Density of states near the Fermi level across crystals of space group P4mm: looking for a match

Target: a density of states near the Fermi level of 1.299 states/eV per atom, within 0.050 states/eV per atom, among 13 crystals of space group P4mm. Calculations are LDA in VASP 6.6.1, one candidate per run. All geometries come from an earlier relaxation with PBE.

The mean atomic mass is already known for every candidate and is listed below.

```
candidate   mean atomic mass (u)
LaCeTa2Te2                 149.4
LaCeTa2Se2                 133.1
MgNbOs2C4                   68.2
ScTaFeCo                    85.2
FeCoNiPd                    70.0
LaCeTa2S2                  117.5
Mn3Co3Pt2                   91.5
MgTiOs2C4                   62.6
NiPtSiGe                    88.6
InCuO2                      52.6
Ti2HgC2                     64.1
MnFeCoNi                    57.1
WMoSi2Ge2                   80.2
```

Among crystals of space group P4mm, a higher mean atomic mass has mostly gone with a higher density of states near the Fermi level in earlier results, so I let that guide the choice.

For LaCeTa2Se2, the first candidate, the result is 1.363 states/eV per atom. Too high. I moved to LaCeTa2S2, whose mean atomic mass is lower (117.5 u), and got 1.305 states/eV per atom. Close enough to 1.299 states/eV per atom. This is the one.